This section determines, by calculation with PBEsol in VASP, the pressure that gives Al4Ni5Cu3 (P3m1) a lattice parameter a of 3.905 Å to within 0.005 Å. At settings other than 0, 5, 10, 15 and 20 GPa, no runs could be done.

Starting at 0 GPa, one obtains 4.016 Å.

The current result is too high, and pressure usually shortens the lattice parameters. This fixes the side on which the next setting is chosen. At 5 GPa the calculation gives 3.981 Å.

Drawing a straight line through the two most recent results gives an estimate of about 15.9 GPa. At the nearest available setting, 15 GPa, the value is 3.921 Å.

A straight line fitted through the two latest points meets the target near 17.7 GPa. The closest setting available, 20 GPa, yields 3.895 Å.

The settings 15 GPa and 20 GPa are adjacent, and the target of 3.905 Å lies between their results, but neither result falls within the tolerance. The closer of the two is 20 GPa, with 3.895 Å. Linear interpolation between them reaches the target at about 18.1 GPa.